Dependence of the mean nearest-neighbour distance of WMoN2 (Imm2) on thickness of a film with (100) faces

A search was made for the thickness of a film with (100) faces that brought the mean nearest-neighbour distance of WMoN2 (Imm2) to 2.095 Å, within 0.002 Å, using calculations with MACE-MPA-0 in MACE 0.3.16. Only the settings 4.3, 5.7, 7.2 and 8.6 Å were accessible to the calculations.

Starting at 7.2 Å, the calculation gave a value of 2.090 Å. This was lower than the target. A single result did not show in which direction to move, so the calculation was repeated at 4.3 Å, which gave 2.025 Å. Since the previous step moved away from the target, the setting was changed to 8.6 Å, on the opposite side. The result was 2.094 Å. This met the target of 2.095 Å within the tolerance, and no further runs were made.